Question: at which pressure does the volume per atom of ReMo3S8 (P-6m2) reach 16.68 Å³, within 0.03 Å³? Calculations with PBE+D3(BJ) in GPAW 26.7.0 are used to find out. Runs can be done only at 0, 0.5, 1, 1.5 and 2 GPa.

At 0 GPa the result is 17.11 Å³. So far the value is too high. Known from physics: pressure lowers the volume per atom. Next run uses 1 GPa and gives 16.80 Å³. On a linear estimate the target lies at about 1.39 GPa. The closest setting that can be run is 1.5 GPa: 16.67 Å³. Close enough to 16.68 Å³. Stopped after three runs.

Below are the runs, in the order they were done.

| pressure (GPa) | volume per atom (Å³) |
|---|---|
| 0 | 17.11 |
| 1 | 16.80 |
| 1.5 | 16.67 |